The volume per atom of ZnCdSeS (P3m1) as a function of the biaxial strain in the (0001) plane

We want to find the biaxial strain in the (0001) plane at which the volume per atom of ZnCdSeS (P3m1) reaches 23.759 Å³, within 0.030 Å³. To answer this, we run PET-MAD-S 1.6 calculations in UPET. The settings open to us are limited to -0.75, 0, +0.75 and +1.5 %, so only these can be considered.

A first run at 0 % gives a value of 23.996 Å³. The result is too high. Physics helps with the next choice here: stretching a crystal usually gives it more volume. Following this, we move to -0.75 %, which gives 23.762 Å³. Since this falls within the tolerance, the search ends after two runs.